At what share of Ga replaced by Al does the lattice parameter a of Ga2O3 (C2/m) come to 12.28 Å, within 0.02 Å? This is settled by calculations with SIESTA 5.4.2 using WC. Only the settings 0, 25, 50, 75 and 100 % are accessible to the calculations, which restricts the comparison to these points.

The first run, at 100 %, gives 11.80 Å. A value that is too low at the very end of the range leaves only the settings on one side to be tried, and the search accordingly moved to 50 %, where the result was 12.11 Å. A straight line through the last two runs reaches the target at about 23 %, and the nearest available setting, 25 %, gives 12.16 Å. Since the change so far is in the right sense but too small, the calculation is repeated further along at 0 % and yields 12.29 Å. As this result falls within the tolerance around the target of 12.28 Å, the search stopped at this point.

Taken together, these calculations are summarized below in the order in which they were made.

```
share replaced (%)	a (Å)
100	11.80
50	12.11
25	12.16
0	12.29
```